This memo describes a search for the pressure at which RuO2 (rutile) has a density of 7.10 g/cm³, with a tolerance of 0.01 g/cm³. The calculations use GFN1-xTB in tblite. Only the following settings can be evaluated: 0, 1.5, 3 and 6 GPa.

The starting point is 0 GPa. The result there is 6.97 g/cm³. With the result too low, the next setting is chosen on the side indicated by physics: pressure raises the density. The run at 1.5 GPa returns 7.03 g/cm³. The linear estimate based on the last two runs is approximately 3.2 GPa. The closest setting that can be used is 3 GPa, and it yields 7.09 g/cm³. This meets the tolerance, and the search is complete after three runs.